This search targets a minimum direct gap of 4.089 eV (within 0.010 eV) for LiPb2IO6 (Fm-3m) by varying the biaxial strain in the (111) plane. All runs use HSE06@PBE in GPAW. The structures used here had been relaxed beforehand with PBE, a different method. The settings available to me were -3, -1.5, 0, +1.5 and +3 %, and I have no results in between.

I begin at 0 %, where I find 3.993 eV. The value lies below the target. With only one point I cannot tell the direction, so I try +3 % next and obtain 3.849 eV. A straight line through the last two runs reaches the target at about -2.0 %. The nearest available setting is -1.5 %, which gives 4.037 eV. The last two runs, joined by a straight line, put the target at roughly -2.7 %. At -3 %, the nearest available setting, I find 4.085 eV. This matches the target of 4.089 eV within the tolerance, so I stopped the search after four runs.